Finding the strain along [100] under uniaxial stress that gives BeO (P4_2/mnm) its target minimum direct gap

We look for the strain along [100] under uniaxial stress that gives BeO (P4_2/mnm) a minimum direct gap of 9.09 eV, to within 0.02 eV, using HSE06 in VASP. We take structures that were relaxed beforehand with r2SCAN, not with the method of these calculations. We can run the calculations only at 0, +1.5, +3 and +4.5 %.

The run at +4.5 % gives 8.94 eV. Since the first run already uses an extreme setting and its value is too low, the search can only move one way. +1.5 % is next and gives 9.13 eV. The runs at +1.5 % and +4.5 % enclose the target. At +3 %, between the two, we obtain 9.03 eV. Neither +1.5 % nor +3 % gives a result within the tolerance of the target value, although 9.09 eV lies between them and the two settings are neighbours. +1.5 % is closer, at 9.13 eV. Drawing a straight line between the two results, the target falls at about +2.1 %.